For Al2O3 (C2/m), we search for the thickness of a film with (100) faces that gives an ionisation energy of 7.11 eV, within 0.01 eV. Each run uses r2SCAN in VASP. We can run the calculations only at 5.7, 11.5, 17.2 and 22.9 Å.

We begin with 11.5 Å, which gives 7.22 eV. Since the value is too high and one point gives no direction, we add a run at 17.2 Å, which yields 7.11 eV. With this result inside the tolerance, the search is complete.